At which biaxial strain in the (001) plane does the volume per atom of Zr5Te4 (I4/m) come to 25.53 Å³, within 0.05 Å³? I answered this with calculations using CHGNet 0.3.0 in the chgnet package. Only -4.5, -3, -1.5 and 0 % can be used as settings.

At 0 %, the first calculation yields 25.82 Å³. At this point the result was too high. It is known that stretching a crystal usually gives it more volume, so the next run used −3 % and gave 25.17 Å³. A straight line through the last two runs reaches the target at about −1.3 %. The nearest available setting is −1.5 %, which gives 25.50 Å³. That is close enough to the target of 25.53 Å³, and no further runs were needed.